### Locating a specified effective electron mass among crystals of space group P-4m2

One candidate at a time, PBE calculations in ABINIT 10.8.3 give the effective electron mass of 11 crystals of space group P-4m2, until one reaches 0.90 mₑ within 0.02 mₑ.

Earlier calculations provide the band gap for the candidates as follows.

```
candidate  band gap (eV)
B2PN               0.497
HfSnO4             1.756
GaAlAs2            0.852
ZrTi3O8            2.074
ScAlN2             2.183
ZnPbS2             0.814
AlBN2              3.080
CdZnS2             1.351
InAlN2             1.056
ZrGeO4             0.976
ZrHfO4             4.258
```

Among crystals of space group P-4m2, a larger band gap mostly goes with a larger effective electron mass, according to earlier results. This guides the choice of candidates.

Calculation of ZrTi3O8 comes first and gives 0.70 mₑ. To raise the result, the search moves to a larger band gap, choosing AlBN2 (3.080 eV). Its result is 0.43 mₑ. Against expectation, AlBN2 moves the result away from the target. Since band gap does not account for everything, the search proceeds. Since the value is below the target, a crystal with a larger band gap is chosen next. This is ZrHfO4, at 4.258 eV, and it gives 0.91 mₑ. The value meets the target 0.90 mₑ within the tolerance, so this crystal is the result of the search.